### Films that contain nitrogen: locating a target ionisation energy

The task is to find a crystal with an ionisation energy of 5.862 eV, within 0.100 eV, among 13 films that contain nitrogen. The ionisation energy of each candidate is computed separately with r2SCAN in GPAW 26.7.0. Earlier calculations give the following values of band gap for the candidates.

| candidate | crystal structure | film | band gap (eV) |
|---|---|---|---|
| LuScAlN3(010) | Imm2 | 9.0 Å | 1.04 |
| CaCd2C3N6(010) | C2/m | 16.0 Å | 2.87 |
| Sr4CoCuN4(100) | C2/m | 6.2 Å | 0.21 |
| B2PN(11-20) | R3m | 8.6 Å | 0.58 |
| KH2N(100) | P4_2/ncm | 7.4 Å | 2.53 |
| Si3N4(0001) | P6_3/m | 5.9 Å | 2.84 |
| CdCN2(10-10) | R-3m | 6.1 Å | 0.80 |
| BN(10-10) | wurtzite | 6.6 Å | 4.82 |
| B3P2N(100) | Imm2 | 7.5 Å | 1.22 |
| Al3InN4(010) | Cm | 8.0 Å | 1.97 |
| Al2AsN(010) | Cm | 7.1 Å | 0.92 |
| InAlN2(010) | Pna2_1 | 10.0 Å | 1.64 |
| ZnSiN2(11-20) | P3m1 | 9.1 Å | 1.44 |

Among films that contain nitrogen, a larger band gap mostly goes with a higher ionisation energy, according to earlier results. The search uses this rule.

Start with Al3InN4(010). The result is 5.542 eV. The result falls short of the target. We therefore choose KH2N(100), whose band gap is larger (2.53 eV), and obtain 3.424 eV. KH2N(100) does not follow the expected trend, and its result lies further from the target. Factors other than the band gap play a part. We continue. Since the value falls short, a candidate with a larger band gap comes next. That is BN(10-10) (4.82 eV), which gives 5.901 eV. BN(10-10) meets the target with 5.901 eV. The search took three runs.